**Tuning the density of WC (WC type) by biaxial strain in the (0001) plane**

We searched for the biaxial strain in the (0001) plane that brings the density of WC (WC type) to 16.4 g/cm³ within 0.1 g/cm³, calculating each setting with PBE in CP2K 2026.2. Calculations are available only at -3, -2, -1 and 0 %, so the answer is limited to these settings.

We started at 0 %, which gives 15.6 g/cm³. It is known that stretching a crystal usually lowers its density. As the value so far is too low, the search turned to -1 %, where the result was 15.9 g/cm³. A straight line through the last two runs reaches the target at about -2.7 %. The nearest available setting is -3 %, which gives 16.4 g/cm³. This is within the tolerance, which ends the search after three runs.